Tuning the volume per atom of Ti2AlCu (P4/mmm) by biaxial strain in the (001) plane

At which biaxial strain in the (001) plane does the volume per atom of Ti2AlCu (P4/mmm) equal 14.724 Å³, within 0.010 Å³? The question is answered by PBEsol calculations in GPAW 26.7.0. The admissible settings for a run are limited to -1, -0.5, 0, +0.5 and +1 %.

The initial run is made at 0 % and gives 14.788 Å³. At this stage the result was too high. It is known that stretching a crystal usually gives it more volume. Accordingly, the search moved to −1 %, where the calculated value was 14.675 Å³. The straight line through the two most recent points crosses the target at about −0.57 %. A run at −0.5 %, the nearest available setting, gives 14.729 Å³. This result lies within the tolerance, and the search ended.